The biaxial strain in the (110) plane is varied until the magnetocrystalline anisotropy energy of Fe2CoGe (F-43m) equals 0.006 meV/atom to within 0.001 meV/atom. Each run is a calculation with PBEsol in VASP 6.6.1. The set of admissible settings is restricted to -2, -1, 0, +1 and +2 %.

Starting at +2 %, the value obtained is -0.012 meV/atom. With the first run placed at the limit of the range and its value below the target, the choice of direction is fixed. The workflow proceeds to +1 %, for which the result is -0.006 meV/atom. A straight line through the last two runs reaches the target at about -1.0 %. The nearest available setting is -1 %, which gives 0.006 meV/atom. The deviation from 0.006 meV/atom is within the tolerance. The search is therefore complete after three runs.